The target is an effective electron mass of 0.04 mₑ, within 0.01 mₑ. The candidates are 12 crystals that contain indium. Each run uses PBEsol in SIESTA on one candidate.

Previous calculations provide the band gap of all candidates. The table below lists them.

```
candidate   structure  band gap (eV)
Rb2InAgF6       Fm-3m          1.520
KInTe2         I4/mcm          0.850
In2Ge2O7        Fd-3m          1.223
YInO3             R3c          2.637
In2CdS4           I-4          1.478
GaInO3             R3          1.581
AlIn6As2P5        R3m          0.400
YInF6          P4/mmm          4.046
Ga2InP3          P3m1          0.957
ScIn3O6            Cm          1.584
MgGaInO4          R3m          1.918
LiZnInS2        I-4m2          1.439
```

For crystals that contain indium, earlier results link band gap and effective electron mass. A higher value of one mostly comes with a higher value of the other. The choice of candidates follows this.

YInO3 is calculated first. It gives 0.38 mₑ.

The result is too high. So the search turns to a smaller band gap. The choice is KInTe2, at 0.850 eV. Its result is 0.25 mₑ.

This result is too high. A crystal with a smaller band gap is therefore next. This is AlIn6As2P5, with a band gap of 0.400 eV. It gives 0.04 mₑ.

This is within the tolerance. This crystal is the one sought.